Calculations with VASP, using PBEsol, are performed candidate by candidate in order to find which of 13 crystals of two elements has a cohesive energy of 5.7 eV/atom, within 0.1 eV/atom. The crystal structures had previously been relaxed with AFQMC. The following table lists the known mean atomic mass of all candidates.

\begin{tabular}{lr}
\hline
candidate & mean atomic mass (u) \\
\hline
BeO (zinc blende) & 12.51 \\
ZnSe (zinc blende) & 72.18 \\
Be2C (antifluorite) & 10.01 \\
K2O (antifluorite) & 31.40 \\
AlAs (zinc blende) & 50.95 \\
CdS (rock salt) & 72.23 \\
BaO (rock salt) & 76.66 \\
CaO (rock salt) & 28.04 \\
BeTe (zinc blende) & 68.31 \\
CdF2 (fluorite) & 50.14 \\
GaAs (zinc blende) & 72.32 \\
SiC (zinc blende) & 20.05 \\
CdS (zinc blende) & 72.23 \\
\hline
\end{tabular}

Which candidate to try is decided with reference to crystals of two elements, for which earlier work shows that a higher mean atomic mass is mostly accompanied by a lower cohesive energy.

For K2O, the first crystal calculated, the cohesive energy is 2.8 eV/atom. The next candidate, Be2C, has a lower mean atomic mass, namely 10.01 u, since the last result was too low. Its value is 5.7 eV/atom. This is the crystal that was looked for, and no further candidates need be examined.